We look for the number of layers at which HfSeS (P3m1) has a band gap of 1.38 eV. A deviation of up to 0.01 eV is accepted. Each run is an HSE06@PBE calculation with GPAW 26.7.0. All calculations start from structures relaxed with PBE+D3(BJ). Runs are only possible at 1, 2, 3 and 5 layers.

Starting point: 1 layer. This gives 1.56 eV. Run one sat at the edge of the available settings. The value it gave was too high. So the search can only move one way from here. Next up is 3 layers, which gives 1.42 eV. Not far enough yet. Continuing in the same direction, we try 5 layers. This gives 1.38 eV. That is within the tolerance of the target. The search ends here.